The task is to find the biaxial strain in the (010) plane at which Ta2O5 (C2/c) has an effective hole mass of 2.74 mₑ, within 0.07 mₑ, using PBEsol calculations in Quantum ESPRESSO. The calculations can only be run at a fixed set of settings: 0, +0.75, +1.5 and +2.25 %.

To begin with, a calculation at 0 % yields 3.91 mₑ. With the first run at a limit of the range and its value too high, the remaining candidates all lie on one side. Trying +0.75 % next gives 3.15 mₑ. Going by a straight line through the last two runs, the target should be near +1.15 %. The nearest setting, +1.5 %, produces 2.73 mₑ. With that, the target of 2.74 mₑ is met within the tolerance after three runs.